The aim was to find the biaxial strain in the (0001) plane at which the mean nearest-neighbour distance of Mn2Sn (P6_3/mmc) reached 2.6277 Å, within 0.0030 Å. Calculations with PBEsol in VASP 6.6.1 were used. Runs were possible only at -2, -1, 0, +1 and +2 %.

The search started at 0 %, which gave 2.5984 Å. The value so far was too low. Since stretching a crystal usually moves its atoms apart, the next run used +2 %, which gave 2.6287 Å. That met the target of 2.6277 Å within the tolerance, which closed the search.